# The electron affinity of films with (0001) faces and the search for a target value

Which of 11 films with (0001) faces has an electron affinity of 4.5 eV, within 0.1 eV? The electron affinity is calculated with r2SCAN in VASP, one candidate at a time.

Each candidate's band gap is known from earlier calculations and appears in the following table.

```
candidate	crystal structure	film	band gap (eV)
Na3Bi(0001)	P6_3/mmc	9.6 Å	0.6
Si2Ge2F(0001)	–	13 Å, H-capped, F at the surface	0.8
Si2Ge2H(0001)	–	13 Å, H-capped, H at the surface	0.9
LaCl3(0001)	P6_3/m	8.7 Å	4.3
LaOF(0001)	R-3m	20.1 Å	4.5
SiO2(0001)	P3_221	9.1 Å	4.4
La2O3(0001)	P-3m1	6.2 Å	4.4
BeF2(0001)	P3_121	8.8 Å	8.0
Y2O3(0001)	P-3m1	11.6 Å	4.8
Sn(0001)	P6_3/mmc	15.1 Å, H-capped	0.2
B6P(0001)	R-3m	7.9 Å	1.5
```

Among films with (0001) faces, a larger band gap mostly goes with a smaller electron affinity, according to earlier results. The choice of candidate follows this.

The search starts with B6P(0001), which gives 4.2 eV. The result is too low. Next is Si2Ge2H(0001), whose band gap is smaller at 0.9 eV, and it gives 3.6 eV. Si2Ge2H(0001) goes the wrong way, which shows that band gap is not all that matters. The search continues from here. Since the value is too low, Sn(0001) follows, with its smaller band gap of 0.2 eV. The result is 4.4 eV. Its result matches the target of 4.5 eV within the tolerance, and the search stops after three runs.